# Which biaxial strain in the (0001) plane gives SiGe15 (P3m1) the wanted mean nearest-neighbour distance

The goal is the biaxial strain in the (0001) plane at which SiGe15 (P3m1) has a mean nearest-neighbour distance of 2.420 Å, to within 0.002 Å. Runs use Tersoff in LAMMPS. The calculations can be run at -2.4, -1.2, 0, +1.2 and +2.4 % and at no other settings.

We start at 0 % and obtain 2.439 Å. The current result is too high, and stretching a crystal usually moves its atoms apart. The search therefore moves to -2.4 % and obtains 2.403 Å. From a linear estimate the target lies at about -1.3 %. Running at the nearest setting, -1.2 %, yields 2.421 Å. This is within tolerance: -1.2 % gives 2.421 Å against a target of 2.420 Å, after three runs.

All runs from this page are collected below in the order they were carried out.

| strain (%) | mean nearest-neighbour distance (Å) |
|---|---|
| 0 | 2.439 |
| -2.4 | 2.403 |
| -1.2 | 2.421 |